At what biaxial strain in the (100) plane does MnSO4 (Cmcm) have a band gap of 1.56 eV, to within 0.01 eV? I find out with calculations in VASP, using PBE. Calculations can be done at -0.75, 0, +0.75 and +1.5 % and at no other settings.

The run at +1.5 % comes first and gives 1.60 eV. I began at an extreme setting, and the value came out too high. That leaves the settings on a single side, and of these I take +0.75 % next. The result is 1.56 eV. This meets the target of 1.56 eV within the tolerance, so no further run is needed.